Of 15 crystals that contain silicon, the one whose minimum direct gap equals 1.230 eV to within 0.100 eV is to be identified. Calculations are done singly, with LAK using VASP 6.6.1. Prior to these calculations, all structures had been relaxed using r2SCAN.

The mean atomic mass of each candidate, known beforehand, is given in the table below.

| candidate | mean atomic mass (u) |
|---|---|
| SiGeSnS6 (Cc) | 46 |
| Cd2SiGeO6 (R3) | 42 |
| SnSiO4 (Cc) | 35 |
| Zn3Si2GeP6 (C2) | 43 |
| Si3Ge2SnN8 (Cc) | 33 |
| SiGe (R-3m) | 50 |
| Si6Ge5C (Cm) | 45 |
| SiGe2Sn (Pm) | 73 |
| Si5Ge (P3m1) | 36 |
| KSiAsO (R3m) | 40 |
| Zn4SiSnO8 (I-4) | 38 |
| Na2HgSiO4 (C222_1) | 42 |
| Si2Ge3Sn (Imm2) | 65 |
| Si7Sn9 (Cm) | 79 |
| Si11Ge (P3m1) | 32 |

The choice is guided by a trend seen in earlier results for crystals that contain silicon: where the mean atomic mass is higher, the minimum direct gap is mostly smaller.

For Zn4SiSnO8, the first candidate, the calculation gave 2.566 eV. The value lies above the target. The next calculation was for SiGe, which has a higher mean atomic mass (50 u), and the result was 1.185 eV. The result matches the target of 1.230 eV, so this is the crystal that was looked for. The search took two runs.